### Locating the strain along [001] under uniaxial stress that gives W2Si3Ge (I4_1md) a chosen mean nearest-neighbour distance

Calculations with r2SCAN, run in VASP, are used to find the strain along [001] under uniaxial stress at which W2Si3Ge (I4_1md) has a mean nearest-neighbour distance of 2.5810 Å to within 0.0020 Å. Calculations are restricted to -1, 0, +1 and +2 %, with no values in between.

At 0 %, the first result is 2.6004 Å.

Current value: too high. As stretching a crystal usually moves its atoms apart, the search turns to -1 %, which returns 2.5810 Å. The result is close enough to the target, and no further runs are needed.